## Finding the strain along [0001] under uniaxial stress that gives Si7GeSnC7 (P3m1) its target transverse strain

This search fixes the strain along [0001] under uniaxial stress for which Si7GeSnC7 (P3m1) reaches a transverse strain of -0.231 %, give or take 0.020 %. Calculations: MACE-MPA-0, MACE. The setup allows runs at -1, -0.5, +0.5 and +1 % and at no other settings.

The run at -1 % gives 0.246 %.

We know that a crystal that is stretched in one direction usually shrinks across it. With the value too high, the next setting is +0.5 %, and it returns -0.118 %.

Drawing a straight line through the last two points puts the target near +0.97 %. At +1 %, the nearest option, we obtain -0.233 %.

That lies close enough to -0.231 %, and the search ends after three runs.

Below, every run from this note appears in the order of execution.

| strain (%) | transverse strain (%) |
|---|---|
| -1 | 0.246 |
| 0.5 | -0.118 |
| 1 | -0.233 |